The aim is to find which of 9 crystals of space group Pm-3m has a maximum zone-centre phonon frequency without LO shift of 264.49 cm⁻¹, within 5.00 cm⁻¹. The maximum zone-centre phonon frequency without LO shift is calculated with HSE06 in the unnamed plane-wave code, one candidate at a time. The volume per atom of each candidate is already known from earlier calculations and is listed in the table below.

```
candidate  volume per atom (Å³)
TaV3C4                     9.39
Y3CdN                     22.46
La3YO                     28.06
Y3MgN                     23.25
TiPd3Si8                  16.33
Sc4O                      18.99
Y3ZnN                     21.75
Pd3PtSi8                  15.88
Ba3GaO                    32.19
```

Previous work on crystals of space group Pm-3m indicates that a larger volume per atom usually accompanies a lower maximum zone-centre phonon frequency without LO shift. This relation helps decide which candidate to try next.

The first calculation, for TiPd3Si8, yields a maximum zone-centre phonon frequency without LO shift of 383.01 cm⁻¹.

To bring the value down toward the target, we move to a larger volume per atom with Y3ZnN, whose volume per atom is 21.75 Å³. Its result is 365.06 cm⁻¹.

As the result exceeds the target, we turn to a crystal with a larger volume per atom, namely La3YO (28.06 Å³), which yields 261.65 cm⁻¹.

The result falls within the tolerance, so this crystal is the one sought, found after three runs.